# On the mean nearest-neighbour distance of crystals of space group P4/mmm and the search for a target value

Among 8 crystals of space group P4/mmm, we seek one with a mean nearest-neighbour distance of 2.711 Å within 0.020 Å. The mean nearest-neighbour distance is calculated for one candidate at a time with MACE-MPA-0 in MACE. The table below lists the previously known mean atomic mass of each candidate.

```
candidate,mean atomic mass (u)
FeCo2SnC,60.89
Zn2TeS,72.60
PdPt,150.75
LuTiN2,62.71
BaZr2SnO6,53.45
SrRuSO2,50.55
Sr2TaSnO6,57.09
Ti2CuRh,65.55
```

Within crystals of space group P4/mmm, a higher mean atomic mass has mostly been found together with a larger mean nearest-neighbour distance in previous results, and this observation informs which candidate is examined next.

1. For the first candidate, LuTiN2, the calculation yields 2.242 Å.
2. With the result too low, PdPt is selected for its higher mean atomic mass (150.75 u). Its calculated value is 2.777 Å.
3. This result is too high, so a crystal with a lower mean atomic mass is chosen next: Zn2TeS, with a mean atomic mass of 72.60 u. It gives 2.705 Å.

After three runs, Zn2TeS is found to meet the target, with 2.705 Å.